Search over 16 crystals of space group I-4m2 for a band gap of 0.77 eV, within 0.07 eV. Method: MS2. Program: GPAW. One candidate per run. The calculations use structures relaxed beforehand with r2SCAN. For every candidate, the mean atomic mass is already known. It is listed below.

```
candidate    mean atomic mass (u)
Ti2Mo2CN                       52
AlB2AsP2                       31
Sc2GeTe2Se2                    82
GeSb2Te2Se2                   104
CsLiAu2Cl6                     75
Ga3As2N                        62
CaZn2O3                        36
MgZn2O3                        34
SiGe5                          65
ZrGeO4                         38
AlGa2AsP2                      51
Zn3TeS2                        65
GeBi2Te2Se2                   129
Cd3TeS2                        88
AlIn2AsP2                      66
Ge5Sn                          80
```

For crystals of space group I-4m2, earlier results indicate that the band gap is mostly smaller where the mean atomic mass is higher. The search uses this to decide which candidate to try.

Run 1 is CsLiAu2Cl6. Its band gap comes out as 0.52 eV.

That is too low. So the next candidate has a lower mean atomic mass: SiGe5, with 65 u. It gives 0.77 eV.

That matches 0.77 eV. Search done after two runs.